The aim is the pressure giving LiI (rock salt) a bulk modulus of 35.6 GPa, within 1.0 GPa, found by PBEsol calculations in Quantum ESPRESSO 7.5. Results are available solely for 0, 1.5, 3 and 6 GPa.

Initially, at 0 GPa, the value is 22.6 GPa.

The next run uses 3 GPa and gives 35.4 GPa. It lies on the only remaining side, because the first run, at an extreme setting, was too low.

The result matches the target of 35.6 GPa within the tolerance, so the search ends after two runs.